# Search over pressure for the lattice parameter a of TaNb4VN6 (P4/mmm)

The aim is the pressure at which TaNb4VN6 (P4/mmm) has a lattice parameter a of 3.095 Å, within 0.001 Å. Runs with MACE-MPA-0 in MACE 0.3.16 are used to find it. Runs are available only at 0, 2.5, 5 and 10 GPa.

The search starts at 2.5 GPa, which gives 3.102 Å. So far the value was too high. The next setting, 10 GPa, lies on the side indicated by the fact that pressure usually shortens the lattice parameters. Its result was 3.080 Å. By a straight line through the two latest values, the target lies at about 4.9 GPa. At 5 GPa, the nearest setting, the result is 3.094 Å. At 5 GPa, the value 3.094 Å lies within the tolerance, and the search ends after three runs.

The runs described above are collected below in chronological order.

| pressure (GPa) | a (Å) |
|---|---|
| 2.5 | 3.102 |
| 10 | 3.080 |
| 5 | 3.094 |